The lattice parameter b of AlIn4P5 (Imm2) as a function of the pressure

The aim here is to find the pressure at which AlIn4P5 (Imm2) has a lattice parameter b of 20.61 Å, to within 0.04 Å, using PBE in VASP. Runs can be carried out at 0, 2, 4, 6 and 8 GPa but not in between or beyond these settings.

A first calculation at 0 GPa yields 20.74 Å.

So far the value is too high. Since pressure usually shortens the lattice parameters, the next run moves to the side that this points to, with 2 GPa, and gives 20.54 Å. This search finds no suitable setting. The closest result is 20.54 Å, from 2 GPa, and it belongs to the neighbouring pair 0 GPa and 2 GPa, whose results lie on either side of the target of 20.61 Å without either being within the tolerance. A straight line between them reaches the target at roughly 1.3 GPa.